Here we look for a crystal with an effective electron mass of 0.858 mₑ, within 0.020 mₑ, among 14 crystals that contain lead. One candidate at a time is calculated with PBE using GPAW 26.7.0. These calculations start from structures that had already been relaxed with PBEsol.

Here is the band gap of every candidate, taken from earlier calculations:

| candidate | band gap (eV) |
|---|---|
| PbF2 (Pnma) | 4.2 |
| MgPbSe2 (R-3m) | 0.7 |
| BaZr2PbO6 (Amm2) | 3.5 |
| SrTi2PbO6 (Fm-3m) | 2.0 |
| Li8PbO6 (R-3) | 2.6 |
| Sr2ZrPbO6 (I4/m) | 2.4 |
| ZrHfPb2O6 (P4mm) | 2.2 |
| WPbO5 (I4mm) | 0.4 |
| CaPbS2 (R-3m) | 1.7 |
| VPb2BiO6 (Amm2) | 1.2 |
| Si3Ge2PbN8 (Pm) | 1.4 |
| ZnPbS2 (P-4m2) | 0.6 |
| Cs2Pb2I3Br3 (Cmmm) | 1.3 |
| Ge3PbS4 (Cm) | 0.5 |

Since earlier results for crystals that contain lead show that a larger band gap mostly comes with a larger effective electron mass, the band gap gives us a hint about where to look.

1. First on the list is Cs2Pb2I3Br3, which gives an effective electron mass of 0.164 mₑ.
2. This is too low, so a crystal with a larger band gap is taken next: PbF2, with 4.2 eV. It gives 0.871 mₑ.

This crystal matches the target, which ends the search after two runs.